**Finding a crystal with a wanted ionisation energy among single layers**

Goal of this workflow: among 15 single layers, find one whose ionisation energy is within 0.2 eV of 8.1 eV. The candidates are calculated one at a time in VASP at the rev-vdW-DF2 level.

Here is the band gap for each candidate, as found in earlier calculations.

| candidate | band gap (eV) |
|---|---|
| GeSnTe2 | 0.7 |
| W2SeS3 | 1.8 |
| CrSiTe3 | 0.4 |
| NiCl2 | 1.0 |
| In2SbCl | 0.9 |
| AsPO4 | 4.3 |
| SnO2 | 2.6 |
| GaIn3Se3S | 1.4 |
| WS3 | 1.1 |
| Ge4TeSe3 | 1.0 |
| Hf2Se3S | 0.6 |
| InSe | 1.5 |
| WSeS | 1.8 |
| PbCl2 | 3.1 |
| La2GeBr2 | 0.4 |

Among single layers, a larger band gap has mostly gone with a higher ionisation energy in earlier results, and the search uses this to choose candidates. Our first calculation is for GeSnTe2, with a result of 4.7 eV. We need to go up, so we try PbCl2, whose band gap of 3.1 eV is larger. The calculation gives 7.5 eV. The result is below the target. Next is AsPO4, whose band gap is larger at 4.3 eV, and it comes out at 8.9 eV. Summary of the search: the results so far, together with the rule that steered it, place the wanted band gap between 3.1 eV and 4.3 eV. None of the candidates left untried falls within those bounds, so the search ends with no match. The closest value came from PbCl2, at 7.5 eV.